The search looks among 14 crystals of space group R-3 for one with a band gap of 2.37 eV, to within 0.20 eV. Candidates are calculated one after the other with LDA in CP2K 2026.2. All structures used here had previously been relaxed with PBEsol.

Below, each candidate is listed with its mean atomic mass, which is known beforehand.

```
candidate	mean atomic mass (u)
MgNi4S6	41.0
KBrF6	29.1
ScCu3S3	47.4
ZnGeO3	37.2
YCu3Te3	94.6
Cu3BiS3	70.8
MgTiO3	24.0
MnCoO3	32.4
MgSiO3	20.1
NiMo6Se8	84.4
La2MnFeO6	48.5
LaCu3S3	60.8
GaInO3	46.5
La2ScFeO6	47.5
```

Earlier results for crystals of space group R-3 show that those with a higher mean atomic mass mostly have a smaller band gap. This guides the choice of the next candidate.

1. The first candidate is La2ScFeO6, with a band gap of 0.45 eV.
2. The result is below the target. The next candidate, MgSiO3, has a lower mean atomic mass of 20.1 u and gives 5.88 eV.
3. A linear estimate places the target at a mean atomic mass of about 37.8 u. The nearest candidate still available is ZnGeO3, with 37.2 u, and its result is 2.27 eV.

This is the crystal the search was looking for, found after three runs.